In this example, the biaxial strain in the (0001) plane is sought at which the volume per atom of CdZnS2 (P3m1) reaches 21.648 Å³, within 0.040 Å³. The question is answered by calculations with PBEsol in VASP. Calculations can be run only at the following settings: -1, 0, +1 and +2 %.

At 0 %, the first run gives 21.925 Å³. So far the result is too high. It is known that stretching a crystal usually gives it more volume. Accordingly, -1 % is tried next, and 21.646 Å³ is obtained.

The difference from the target, 21.648 Å³, is now within the tolerance, so the search can be ended. By interpolation between the runs, a value of exactly 21.648 Å³ is expected at about -0.99 %.